### A scan over the biaxial strain in the (001) plane to reach a wanted in-plane stress for InP (zinc blende)

For InP (zinc blende), we look for the biaxial strain in the (001) plane at which the in-plane stress comes to -0.92 GPa within 0.20 GPa. All runs use Vashishta and are done in LAMMPS 22 Jul 2025. Runs can be done at -2, -1, +1 and +2 %, but not at any setting in between or beyond.

Our starting point is +1 %, which gives 0.92 GPa.

The value we have is too high, and we know that more stretching needs more tensile stress. That points us to -1 %. This run gives -0.98 GPa.

That falls close enough to -0.92 GPa, and the search is done.